### Thickness of a film with (110) faces and the density of states near the Fermi level of ZrAlC2 (P4/mmm)

At which thickness of a film with (110) faces does the density of states near the Fermi level of ZrAlC2 (P4/mmm) reach 0.39 states/eV per atom, within 0.01 states/eV per atom? Calculations with PBEsol in Quantum ESPRESSO answer this. We can compute results at 4.6, 6.8, 9.1 and 11.4 Å, and at no other setting.

At 9.1 Å, the first run yields 0.61 states/eV per atom. The value is too high. A single run gives no direction, so we try 11.4 Å. The result is 0.62 states/eV per atom. This moved away from the target. We turn to the other side, at 6.8 Å. The result is 0.58 states/eV per atom. The last step went the right way but not far enough. So the next run is at 4.6 Å, further on. It gives 0.39 states/eV per atom. This meets the target of 0.39 states/eV per atom within the tolerance. The search ends after four runs.